Dependence of the lattice parameter a of TiO2 (P6_222) on the share of Ti replaced by Ge

Calculations with rigid-ion Morse, performed in LAMMPS, are used to find the share of Ti replaced by Ge at which TiO2 (P6_222) has a lattice parameter a of 5.581 Å, allowing a deviation of 0.010 Å. Calculations are available only at the settings 0, 33.3, 66.7 and 100 %.

The first run, at 100 %, gives 5.431 Å.

The result of the first run, made at an end of the range, is too low. Only settings on one side are left, and 33.3 % comes next, giving 5.586 Å.

This meets the target of 5.581 Å within the tolerance, and the search concludes after two runs.

If the results are interpolated, the setting that gives exactly 5.581 Å is about 35.5 %.